**A worked search: matching a target minimum direct gap among crystals that contain magnesium**

Our question: among 11 crystals that contain magnesium, which one has a minimum direct gap of 1.428 eV, to within 0.200 eV? Each candidate is calculated separately with r2SCAN in Quantum ESPRESSO. The geometry of each crystal comes from an earlier relaxation with PBE, a separate method. Before starting, it helps to list what we already know: the mean atomic mass of every candidate.

```
candidate   structure  mean atomic mass (u)
Ca3MgF8          Cmmm                 24.71
MgO             Pm-3n                 20.15
Mg2Zn2CdO5        R3m                 37.18
MgSiP2          I-42d                 28.58
MgSiO3            R3c                 20.08
MgZn2CdS4        P3m1                 49.46
MgZnF4           Cmmm                 27.61
MgZn5O6          P3m1                 37.27
MgZn2CdO4        P3m1                 41.43
MgSiN2           P3m1                 20.10
MgSiN2          I-42d                 20.10
```

Earlier results for crystals that contain magnesium show that those with a higher mean atomic mass mostly have a smaller minimum direct gap. We can use this to guide our choice. Starting with MgO, we get a minimum direct gap of 3.260 eV. Too high. The next candidate should have a higher mean atomic mass, so we take MgSiP2, at 28.58 u, and get 1.650 eV. The result is above the target. Following the rule of thumb, we move to a higher mean atomic mass and choose Mg2Zn2CdO5 (37.18 u), which gives 1.267 eV. We are now close enough to the target of 1.428 eV, and this crystal is the one we wanted.